Target: density of CsTlF3 (Fm-3m) equal to 6.660 g/cm³ (tolerance 0.020 g/cm³). Varied: biaxial strain in the (001) plane. Method: LDA, VASP. No runs are provided outside the set -2, -1, 0, +1 and +2 %.

A first calculation at 0 % gives 6.459 g/cm³. −1 % is chosen next. The value so far is too low, and stretching a crystal usually lowers its density. The run with −1 % gives 6.556 g/cm³. A straight line through the last two runs reaches the target at about −2.1 %. The nearest available setting is −2 %, which gives 6.651 g/cm³. The result matches 6.660 g/cm³ within the tolerance. The search ends after three runs.